For Cd4PbSe5 (Imm2), the biaxial strain in the (010) plane is to be found at which the minimum direct gap equals 1.41 eV to within 0.01 eV. The question is answered by calculations with PBE, using GPAW 26.7.0. No settings other than -0.75, 0, +0.75 and +1.5 % were considered in the calculations.

The search is started at 0 %, where 1.37 eV is obtained. As the value is too low and a single run gives no direction, a further run at +0.75 % is required. It gives 1.33 eV. A straight line through the last two runs reaches the target at about −0.75 %. The nearest available setting is −0.75 %, which gives 1.41 eV. The target 1.41 eV is thereby reached within the tolerance, and no further runs were made.